Search log for Sr5Si3 (I4/mcm): which biaxial strain in the (001) plane gives a mean nearest-neighbour distance of 3.1185 Å, with a tolerance of 0.0008 Å? Each point is a PBE calculation in SIESTA 5.4.2. Of all possible settings, only 0, +0.5, +1 and +1.5 % can be used in a run.

The search starts at 0 %, which gives 3.1024 Å. Current result is too low, and stretching a crystal usually moves its atoms apart. That points to +1 %, which comes out at 3.1135 Å. From the last two runs, a linear estimate gives roughly +1.45 %. The closest setting that can be run is +1.5 %, and it yields 3.1189 Å. This meets the tolerance. Search finished.

Runs so far, in chronological order:

| strain (%) | mean nearest-neighbour distance (Å) |
|---|---|
| 0 | 3.1024 |
| 1 | 3.1135 |
| 1.5 | 3.1189 |